The question addressed is which of 11 crystals of space group P3 has a band gap of 4.68 eV, within 0.20 eV. The band gap is calculated one candidate at a time with r2SCAN in VASP.

Values of volume per atom from earlier calculations are given below for each candidate.

```json
[
  {"candidate": "Ta2RuN3", "volume per atom (Å³)": 11.301},
  {"candidate": "TiSi3O8", "volume per atom (Å³)": 17.395},
  {"candidate": "Sc3Al3GaIn4BN12", "volume per atom (Å³)": 12.630},
  {"candidate": "ZrSi2GeO8", "volume per atom (Å³)": 18.688},
  {"candidate": "ScGaIn4N6", "volume per atom (Å³)": 14.675},
  {"candidate": "Ta2MoN3", "volume per atom (Å³)": 11.240},
  {"candidate": "HfSi2GeO8", "volume per atom (Å³)": 18.606},
  {"candidate": "Ta3Nb3C2N", "volume per atom (Å³)": 13.738},
  {"candidate": "ZrSi3O8", "volume per atom (Å³)": 18.392},
  {"candidate": "Ta3W3C2N", "volume per atom (Å³)": 13.005},
  {"candidate": "TiSi2GeO8", "volume per atom (Å³)": 17.699}
]
```

In choosing candidates, use is made of earlier results for crystals of space group P3, in which a larger band gap was mostly found where the volume per atom was larger. A first calculation was made for ZrSi3O8, giving 5.68 eV. The last result lies above the target, which points to a crystal with a smaller volume per atom. TiSi3O8, at 17.395 Å³, produces 4.79 eV. With this result, the crystal sought is identified, and the search is stopped.